Which of 11 crystals that contain aluminium has a volume per atom of 22.7 Å³, to within 0.7 Å³? We calculate the volume per atom with SevenNet-l3i5+D3(BJ) in SevenNet 0.13.0, one candidate at a time. The table below gives the known mean atomic mass of each candidate.

```
candidate,structure,mean atomic mass (u)
AlGaO3,C2/m,29
Al2AsPO8,P222,24
Al4In4Sb4As3P,R3m,82
Sc2AlBiO6,P-6m2,42
Ga3AlN4,P-43m,37
GaAlAs2,Pmn2_1,62
AlGa2InSb4,Cm,96
YSc2AlO6,P-6m2,30
Al2GaBi3,Imm2,125
AlIn3O6,R3,47
Al2GaAs3,Imm2,58
```

Earlier results for crystals that contain aluminium show that those with a higher mean atomic mass mostly have a larger volume per atom. This guides the choice of the next candidate.

1. Our first choice is Al2AsPO8. Its volume per atom is 14.7 Å³.
2. Too low. The next candidate, Al2GaAs3, has a higher mean atomic mass (58 u) and gives 22.9 Å³.

Since the result lies within the tolerance, this is the crystal sought and no further candidates need checking.